**Search among crystals that contain germanium for a given effective electron mass**

Goal: find which of 15 crystals that contain germanium has an effective electron mass of 0.32 mₑ, within 0.02 mₑ. The effective electron mass is calculated for one candidate at a time with PBE in VASP 6.6.1.

From earlier calculations, band gap for each candidate is as follows.

| candidate | band gap (eV) |
|---|---|
| Hf3Ge3N8 (Pm) | 1.198 |
| Ge2SnN4 (Imma) | 0.476 |
| Zr2HfGe3O9 (P-3m1) | 1.930 |
| Zr2HfGeO8 (Imm2) | 2.117 |
| HfGe3O8 (C2/m) | 1.684 |
| SiGe3Sn2N8 (C2) | 1.082 |
| ZnGeN2 (P2_1/c) | 1.487 |
| GeSe2 (Fdd2) | 1.460 |
| Si8GeSnC10 (C222) | 1.325 |
| GeSnO4 (Pmmm) | 0.410 |
| Si3Ge2O10 (C2) | 4.399 |
| Si3GeO8 (C2/m) | 3.548 |
| Ge3SnBi4O14 (R-3m) | 2.412 |
| ZrGe2N4 (R3m) | 0.757 |
| HfGeSn2O8 (P2/m) | 1.238 |

Guide for the choice: in earlier results for crystals that contain germanium, band gap and effective electron mass mostly rise together, a larger band gap with a larger effective electron mass. Starting with GeSnO4: 0.16 mₑ. That is below the target, so the next candidate should have a larger band gap: Hf3Ge3N8, whose band gap is 1.198 eV. It gives 0.29 mₑ. A linear estimate from the last two results points to a band gap near 1.380 eV. The closest remaining candidate is Si8GeSnC10, at 1.325 eV, which gives 0.31 mₑ. Close enough to 0.32 mₑ, so this crystal is the one looked for.